Which of 11 crystals of space group P4mm has a maximum zone-centre phonon frequency without LO shift of 407.93 cm⁻¹, within 20.00 cm⁻¹? The maximum zone-centre phonon frequency without LO shift is calculated with PBE in GPAW, one candidate at a time. From earlier calculations, the mean nearest-neighbour distance is known for every candidate:

```
candidate   mean nearest-neighbour distance (Å)
MnAlNiPd                                 2.5507
ZrTiSn2O6                                2.0036
LiBiSe2                                  2.6888
Mg2ZnCdO4                                2.1108
CoRuSiGe                                 2.5002
K2Ca2BiAs                                3.2018
CsY2AsC                                  2.7406
MoTeO6                                   1.8552
K2Na2PBr                                 3.0296
KNbO3                                    2.0871
LiZnFe2As2                               2.4258
```

For crystals of space group P4mm, earlier results indicate that the maximum zone-centre phonon frequency without LO shift is mostly lower where the mean nearest-neighbour distance is larger, which informs the choice of candidate.

The first candidate is CsY2AsC, with a maximum zone-centre phonon frequency without LO shift of 348.57 cm⁻¹.

Since the result is too low, LiBiSe2 is chosen for its smaller mean nearest-neighbour distance (2.6888 Å). It gives 198.15 cm⁻¹.

Against the rule of thumb, LiBiSe2 lies further from the target, which shows that mean nearest-neighbour distance alone does not decide. The search continues. LiZnFe2As2 follows, as its mean nearest-neighbour distance of 2.4258 Å is smaller and the last result was too low. The result is 405.68 cm⁻¹.

The search is complete, since this crystal's result is within the tolerance.